The pressure at which the density of GaIn4Sb5 (R3m) reaches 5.36 g/cm³, within 0.03 g/cm³, is sought by calculations with PBE in VASP. Runs are restricted to 0, 1.5, 3 and 6 GPa.

The first run, at 3 GPa, gives 5.74 g/cm³. Because pressure raises the density, and the value so far is too high, the search was moved to 1.5 GPa. A value of 5.56 g/cm³ was found. From a straight line through the two most recent results, the target is expected near -0.2 GPa. At 0 GPa, the closest available setting, 5.36 g/cm³ is obtained. The tolerance is met, and the search is concluded after three runs.